The goal is a volume per atom of 19.53 Å³ for ZnS (zinc blende), with a tolerance of 0.03 Å³. We vary the biaxial strain in the (001) plane and calculate each case with Stillinger-Weber in LAMMPS 22 Jul 2025. The available settings are limited to -1.5, 0, +1.5 and +3 %. Other settings cannot be computed.

A first calculation at +3 % gives 20.19 Å³. Here the result is too high. Since stretching a crystal usually gives it more volume, we can tell where to look rather than guess. The next run uses +1.5 %, and it yields 19.97 Å³.

Following the straight line through the last two runs leads to about -1.5 %. So the next run is at -1.5 %, which yields 19.54 Å³. This is within the tolerance of the target, so the search ends after three runs.